# Finding the thickness of a film with (001) faces that gives TiC (rock salt) a desired mean nearest-neighbour distance

We want to find the thickness of a film with (001) faces at which TiC (rock salt) has a mean nearest-neighbour distance of 2.1080 Å, to within 0.0010 Å, using PBEsol calculations in the unnamed code. Calculations are available only at the following settings: 4.3, 8.6, 12.9 and 17.2 Å.

Starting at 8.6 Å, the result is 2.1041 Å.
The value is below the target, but a single run does not show the direction, so we try 12.9 Å next and obtain 2.1079 Å.
Since this agrees with 2.1080 Å within the tolerance, the search is complete after two runs.